For 10 films with (110) faces, the work function is computed candidate by candidate with PBEsol in GPAW until one reaches 3.54 eV within 0.06 eV.

From earlier calculations, the candidates have the following mean nearest-neighbour distances:

```
candidate      crystal structure    film  mean nearest-neighbour distance (Å)
LaB6(110)                  Pm-3m   8.8 Å                                1.861
CrCo2Si(110)             Heusler   5.9 Å                                2.351
PbBi(110)                 P4/mmm   4.9 Å                                3.188
W(110)                       bcc   6.7 Å                                2.674
TaP(110)                  I4_1md   7.0 Å                                2.445
GaCoAgAu(110)               P4mm   6.1 Å                                2.505
TiRu(110)              CsCl type  17.2 Å                                2.601
MnAlFe2(110)             Heusler   4.0 Å                                2.306
NiCu3(110)                  Pmmm   8.2 Å                                2.465
YAl(110)               CsCl type  12.6 Å                                3.073
```

The selection is guided by earlier results for films with (110) faces: in these, the work function mostly falls as the mean nearest-neighbour distance rises. The first candidate, NiCu3(110), gives a work function of 5.03 eV. Since the result is too high, the next candidate has a larger mean nearest-neighbour distance. YAl(110), with 3.073 Å, gives 3.55 eV. This crystal meets the criterion. The search ends after two runs.